To find which of 10 films that contain oxygen reaches an electron affinity of 6.6 eV within 0.1 eV, calculations with vdW-DF-cx in SIESTA are made candidate by candidate.

The table below summarises the mean nearest-neighbour distance of the candidates, known from earlier calculations.

```
candidate          crystal structure    film  mean nearest-neighbour distance (Å)
Al2CuAgO4(11-20)               P-6m2   7.3 Å                                1.876
InGaZnO4(11-20)                  R3m   4.9 Å                                1.963
Ta2O5(010)                      Cmmm  13.0 Å                                1.932
ZnO(001)                   rock salt  10.7 Å                                2.126
ZrO2(010)                     P2_1/c   7.9 Å                                2.026
TiSiO4(010)                     Cmmm  15.7 Å                                1.828
Ba2SnO4(001)                  I4/mmm  19.9 Å                                2.262
Sr2ZnCu2S2O2(100)             I4/mmm   7.9 Å                                2.250
MgO(001)                   rock salt   6.3 Å                                2.123
Li2O(110)               antifluorite  13.1 Å                                2.002
```

Since earlier results for films that contain oxygen show a larger mean nearest-neighbour distance mostly going with a smaller electron affinity, the candidates are chosen accordingly.

First comes ZnO(001), with an electron affinity of 3.9 eV. Since the result is too low, the next candidate has a smaller mean nearest-neighbour distance. This is Ta2O5(010), at 1.932 Å, and it gives 4.6 eV. The value falls short, so the choice falls on a smaller mean nearest-neighbour distance: TiSiO4(010) (1.828 Å) yields 6.6 eV. Since this is within the tolerance of the target value, this crystal is the one that was looked for, found after three runs.